Setting strain along [010] under uniaxial stress for a target maximum zone-centre phonon frequency without LO shift in AlCu2Sn3 (Fmm2)

This entry seeks the strain along [010] under uniaxial stress at which AlCu2Sn3 (Fmm2) has a maximum zone-centre phonon frequency without LO shift of 198 cm⁻¹. A deviation of 1 cm⁻¹ is accepted. The runs use PBEsol in the unnamed code. Each run must use one of the settings -3.6, -2.4, -1.2 and 0 %.

A first calculation at 0 % yields 180 cm⁻¹. The first setting tried was the outermost one available. The value it produced was too low. Only one direction is left open. The next run uses -1.2 % and returns 188 cm⁻¹.

A straight line through the two latest points reaches the target at roughly -2.7 %. The setting -2.4 % comes closest. The run there gives 198 cm⁻¹. The tolerance is met. The search is complete after three runs.